# The pressure that brings Ta2O5 (C2/m) to a chosen density

Which pressure puts the density of Ta2O5 (C2/m) at 8.07 g/cm³, allowing 0.04 g/cm³ either way? Runs with HSE06 in VASP 6.6.1 provide the answer. The calculations could be run only at 0, 3, 6 and 12 GPa.

We start at 0 GPa. The result is 5.81 g/cm³.

A known effect guides the next step: pressure raises the density. The value so far is too low. So the search moves to 6 GPa. That run gives 8.05 g/cm³.

That counts as a match for 8.07 g/cm³. The search stops after two runs.